**Matching a desired longitudinal speed of sound within crystals of four elements**

We search 12 crystals of four elements for a longitudinal speed of sound of 5.0 km/s within 0.2 km/s. The longitudinal speed of sound of each candidate is calculated separately with PET-MAD-S 1.6 in UPET.

The volume per atom of each candidate is known from earlier calculations. The values are listed below.

```
candidate	structure	volume per atom (Å³)
CsRbGe2Cl6	Pm	32.997
Cs2ScAgCl6	P4/mmm	29.650
Hf2NbVN4	P-1	10.848
Sc4Cu4Se7S	Imm2	23.734
W2Mo2BP	P2_1	14.031
Ti4AlInN2	P-6m2	13.784
Zr2Ta4WC7	Cm	11.489
Al3B2As2P3	R3m	17.763
Al2In2As3P	Pm	24.800
Zn2InCd3Pt2	I4mm	17.618
Hf2NbMoN4	P-6m2	10.834
TaNb3As3P	P1	17.117
```

For crystals of four elements, earlier results link the volume per atom to the longitudinal speed of sound. Those with a larger volume per atom mostly have a lower longitudinal speed of sound. The search makes use of this trend.

For TaNb3As3P, the first candidate, the longitudinal speed of sound is 5.7 km/s. The result is above the target. A larger volume per atom is chosen next: Al3B2As2P3, with 17.763 Å³, which gives 7.5 km/s. Al3B2As2P3 does not follow the rule of thumb, as its result moved away from the target. Other factors besides the volume per atom play a role. Since the value is too high, Cs2ScAgCl6 is taken next for its larger volume per atom of 29.650 Å³. The result is 3.3 km/s. From a straight line through the last two results, the target lies at a volume per atom of about 24.839 Å³. The next candidate is Al2In2As3P, with 24.800 Å³. Its result is 4.9 km/s. This crystal meets the target within the tolerance. The search is complete.